**Searching among crystals that contain tantalum for a prescribed density of states near the Fermi level**

The density of states near the Fermi level is to be calculated, candidate by candidate, for 12 crystals that contain tantalum until one matches 0.17 states/eV per atom within 0.04 states/eV per atom. All runs use LDA in SIESTA 5.4.2.

The following table gives the known mean atomic mass of every candidate.

```
candidate,structure,mean atomic mass (u)
TaCo2Ru,P4/mmm,100
TaCo6Mo,P-6m2,79
Ta2CuW,P4/mmm,152
TaNbPdS6,Cm,64
TiTaAl4,Amm2,56
TaWC2,C2/m,97
TiTaAlC,P6_3mc,67
Ta3Au,Pm-3n,185
Ta3W5,Pmmm,183
TaWSi2Ge2,P4mm,94
Mg2ScTa,Pmm2,69
Ta3Nb5,Pmmm,126
```

Earlier results for crystals that contain tantalum show that a higher mean atomic mass mostly goes with a higher density of states near the Fermi level, which guides the choice of candidates. First, Ta2CuW is calculated, yielding 0.82 states/eV per atom. The result exceeds the target. We turn to TaCo6Mo, whose mean atomic mass is lower at 79 u, and obtain 0.94 states/eV per atom. The rule of thumb fails for TaCo6Mo, whose result moved away from the target. The mean atomic mass alone does not decide the outcome. Since the value lies above the target, we choose TaNbPdS6, a crystal with a lower mean atomic mass (64 u). It returns 0.16 states/eV per atom. After three runs, TaNbPdS6 satisfies the target with a value of 0.16 states/eV per atom.